The task was to determine at which strain along [100] under uniaxial stress LuScTa2O8 (Cm) has a minimum direct gap of 4.034 eV to within 0.007 eV. I answered it with PBE runs in VASP 6.6.1. Calculations can be carried out at -3, -2, -1 and 0 % and at no other setting.

The first run, at 0 %, gave 4.068 eV. I started at the end of the available range and got a value that was too high. That leaves only the settings on one side, and I continued with -2 %, which gave 3.980 eV. From a straight line through the last two runs I expected the target near -0.8 %. The run at -1 %, the nearest setting, gave 4.034 eV. The result lies within the tolerance of the target, so no further runs are needed.